The volume per atom of crystals of space group R-3 and the search for a given value

Which of 10 crystals of space group R-3 has a volume per atom of 16.2 Å³, within 0.5 Å³? To find out, I calculated the volume per atom of the candidates one at a time with PBE in VASP. For all candidates the mean atomic mass was already available, as follows:

| candidate | mean atomic mass (u) |
|---|---|
| Mo3Se4 | 86.2 |
| Bi6O | 181.4 |
| Sn | 118.7 |
| InB3 | 36.8 |
| In6As | 109.1 |
| BeNiTe6 | 104.2 |
| CdPdTe6 | 123.1 |
| SnH | 59.9 |
| Ta3Si | 142.7 |
| Al6Ir | 50.6 |

Among crystals of space group R-3, a higher mean atomic mass has mostly gone together with a larger volume per atom in earlier results, and this guided the search.

1. The first calculation, for Sn, gave 28.2 Å³.
2. Since this exceeds the target, I turned to a crystal with a lower mean atomic mass, namely InB3 (36.8 u), and obtained 13.8 Å³.
3. Joining the last two results by a straight line suggests a mean atomic mass of about 50.4 u. I took Al6Ir (50.6 u), the nearest of those left, and obtained 15.2 Å³.
4. A straight line through the last two results puts the target at a mean atomic mass of about 60.5 u. Of the candidates left, SnH comes nearest, at 59.9 u, and it gave 24.0 Å³.

I regret that the search ended without finding a crystal that meets the requirement. By the rule that guided it and by the results obtained, the mean atomic mass of the wanted crystal should fall between 50.6 u and 59.9 u. No untried candidate lies in that interval. Of all the crystals computed, Al6Ir came closest, with 15.2 Å³.